### Finding the biaxial strain in the (001) plane that gives AlGa2SbAs2 (Cm) a chosen band gap

Our task is to find the biaxial strain in the (001) plane for which the band gap of AlGa2SbAs2 (Cm) comes to 0.64 eV, allowing a deviation of 0.01 eV. The calculations are done with LDA in CP2K. The calculations can only be run at the following settings: -2, -1, 0, +1 and +2 %.

At 0 %, the starting point, the calculation yields 0.61 eV. The result lies below the target, but from a single run the right direction is unknown. A run at −2 % gives 0.67 eV. The last two runs define a straight line, and it meets the target at about −1.0 %. Since −1 % is the nearest setting we can use, we run there and find 0.65 eV. The value is within the tolerance, which completes the search after three runs.